**Matching a wanted surface energy among films with (11-20) faces**

The question is which of 12 films with (11-20) faces has a surface energy of 0.398 J/m², within 0.070 J/m². The surface energy is calculated with PBE in GPAW 26.7.0, for one candidate at a time. Below, the mean nearest-neighbour distance of each candidate is given. All values stem from earlier calculations.

| candidate | crystal structure | film | mean nearest-neighbour distance (Å) |
|---|---|---|---|
| SrMgTeSe(11-20) | R3m | 8.7 Å | 2.75 |
| AlWN2(11-20) | P3m1 | 4.5 Å | 1.88 |
| ZnSnN2(11-20) | P-6m2 | 5.5 Å | 2.07 |
| InN(11-20) | wurtzite | 9.0 Å | 2.14 |
| FePd(11-20) | R-3m | 8.1 Å | 2.57 |
| Ca2N(11-20) | R-3m | 7.2 Å | 2.24 |
| AlAgO2(11-20) | R-3m | 5.8 Å | 1.89 |
| GaInAs2(11-20) | R3m | 8.4 Å | 2.53 |
| NaAgBrCl(11-20) | R3m | 4.1 Å | 2.51 |
| TiSiC2(11-20) | P6_3mc | 4.8 Å | 1.88 |
| TiNbAlC(11-20) | P-6m2 | 7.7 Å | 2.26 |
| GeTe(11-20) | R3m | 4.2 Å | 2.80 |

Earlier results for films with (11-20) faces show that those with a larger mean nearest-neighbour distance mostly have a lower surface energy. This guides the choice.

The first candidate is FePd(11-20). Its surface energy comes out as 1.648 J/m². Since this is too high, GeTe(11-20) is chosen next. Its mean nearest-neighbour distance, 2.80 Å, is larger. It gives 0.169 J/m². A linear estimate from the last two results places the target near a mean nearest-neighbour distance of 2.76 Å. The closest remaining candidate is SrMgTeSe(11-20) (2.75 Å). It gives 0.413 J/m². So this crystal meets the target of 0.398 J/m². The search stops.